We want to find the biaxial strain in the (001) plane at which PtIrSiGe (Pm) has a mean nearest-neighbour distance of 2.4326 Å, give or take 0.0006 Å. To find it, we run PET-OMAD-S calculations in UPET 0.3.1. The available settings are limited to 0, +1.2, +2.4 and +3.6 %.

At 0 %, the first calculation yields 2.4274 Å. Our current value is too low, and stretching a crystal usually moves its atoms apart. The search therefore moves to +1.2 %, which gives 2.4326 Å. This lies within the tolerance around the target of 2.4326 Å, and the search stops after two runs.